## Finding a crystal with the right work function among films with (11-20) faces that contain oxygen

Which of 10 films with (11-20) faces that contain oxygen has a work function of 5.19 eV, within 0.08 eV? We calculate the work function with PBEsol in VASP 6.6.1, one candidate at a time. Here is the mean nearest-neighbour distance for each candidate, as found in earlier calculations.

<table>
<tr><th>candidate</th><th>crystal structure</th><th>film</th><th>mean nearest-neighbour distance (Å)</th></tr>
<tr><td>LiOsO3(11-20)</td><td>R3c</td><td>5.0 Å</td><td>1.8703</td></tr>
<tr><td>Ce2SO2(11-20)</td><td>P-3m1</td><td>3.9 Å</td><td>2.2809</td></tr>
<tr><td>ZnCuO2(11-20)</td><td>P3m1</td><td>4.8 Å</td><td>1.8628</td></tr>
<tr><td>V2CO(11-20)</td><td>R-3m</td><td>5.9 Å</td><td>1.9562</td></tr>
<tr><td>Ti2NO(11-20)</td><td>R-3m</td><td>7.5 Å</td><td>2.0243</td></tr>
<tr><td>Ag2O(11-20)</td><td>CdI2 type</td><td>7.7 Å</td><td>2.2467</td></tr>
<tr><td>Na2LiSbO4(11-20)</td><td>P-6m2</td><td>7.2 Å</td><td>1.9800</td></tr>
<tr><td>CoAgO2(11-20)</td><td>R-3m</td><td>4.3 Å</td><td>1.8794</td></tr>
<tr><td>Ti2O(11-20)</td><td>CdI2 type</td><td>5.9 Å</td><td>2.0002</td></tr>
<tr><td>SrMg2CO(11-20)</td><td>P3m1</td><td>5.6 Å</td><td>2.1727</td></tr>
</table>

Among films with (11-20) faces that contain oxygen, earlier results show that the work function is mostly smaller when the mean nearest-neighbour distance is larger. This guides our choice of candidate.

Starting with V2CO(11-20), we get a work function of 3.93 eV.

The result is below the target. Following the rule of thumb, we move to a smaller mean nearest-neighbour distance and choose ZnCuO2(11-20) (1.8628 Å), which gives 5.55 eV.

A linear estimate from the last two results suggests a mean nearest-neighbour distance of about 1.8836 Å. Among the crystals still left, CoAgO2(11-20) is nearest, at 1.8794 Å. Its result is 4.65 eV.

To bring the value up toward the target, we try LiOsO3(11-20), with a smaller mean nearest-neighbour distance of 1.8703 Å. The result is 5.20 eV.

We are now close enough to the target of 5.19 eV, and this crystal is the one we wanted.